This work finds, by PBEsol calculations with VASP 6.6.1, the biaxial strain in the (010) plane for which the volume per atom of Si3Sn3N8 (Pm) equals 13.008 Å³ to within 0.040 Å³. Runs are available at -1.2, 0, +1.2 and +2.4 % and at no intermediate values.

We start at 0 % and obtain 13.226 Å³.
At this stage the result is too high. It is known that stretching a crystal usually gives it more volume. The search therefore moves to -1.2 %, which yields 12.980 Å³.
The result agrees with the target of 13.008 Å³ within the tolerance, and the search is complete.